Suppose we need the volume per atom of LaZn (CsCl type) to be 27.43 Å³, within 0.07 Å³. We find the share of Zn replaced by Ag that achieves this by calculating with r2SCAN in VASP at one setting after another. Runs were not possible at arbitrary settings. We could use 0, 33.3, 66.7 and 100 % and no others.

At 33.3 %, the starting point, the calculation yields 26.99 Å³. We are below the target. To learn which way to go, we need a second run, and at 100 % it gives 27.75 Å³. The last two runs define a straight line, and it meets the target at about 72 %. Since 66.7 % is the nearest setting we can use, we run there and find 27.42 Å³. That is close enough to the target of 27.43 Å³, and no further runs were needed. In total the search took three runs.

Here are the same runs again as a table, in the order in which they were made.

```
share replaced (%)  volume per atom (Å³)
33.3                               26.99
100                                27.75
66.7                               27.42
```